### The biaxial strain in the (001) plane required for a prescribed minimum direct gap in GaP (zinc blende)

Using ABINIT 10.8.3 at the G0W0@PBE level, I search for the biaxial strain in the (001) plane that brings the minimum direct gap of GaP (zinc blende) to 2.52 eV, with a tolerance of 0.01 eV. For the crystal structures, I relied on a prior relaxation performed with PBE. Calculations were feasible at -3, -2, -1 and 0 % and at no other setting.

I start at 0 % and obtain 2.33 eV.

My first result, obtained at one limit of the settings, was below the target. With only one direction left to explore, I ran -2 % next and obtained 2.46 eV.

A linear estimate from the last two points gives about -2.9 %. I therefore run at -3 %, the nearest available setting, and get 2.51 eV.

The result agrees with 2.52 eV within the tolerance, which concluded the search. In total I made three runs.